**Al4TeSe2S (P3m1): finding the strain along [1-100] under uniaxial stress that gives the wanted transverse strain**

Our target is a transverse strain of -0.384 % for Al4TeSe2S (P3m1), within 0.050 %. We vary the strain along [1-100] under uniaxial stress and calculate each setting with SevenNet-l3i5+D3(BJ) in SevenNet. At present the workflow accepts just the settings -1.6, -0.8, +0.8 and +1.6 %.

We begin with a run at -0.8 %, which gives 0.228 %.

The result so far is too high. Since a crystal that is stretched in one direction usually shrinks across it, the search moves to +1.6 %, which gives -0.492 %.

Since the target falls between the values at -0.8 % and +1.6 %, the next run is at +0.8 %. It yields -0.245 %.

The results for the neighbouring settings +0.8 % and +1.6 % straddle -0.384 %, and neither is close enough. The search settles on +1.6 %, the closer of the two, with -0.492 %. A linear fit between them reaches the target at about +1.25 %.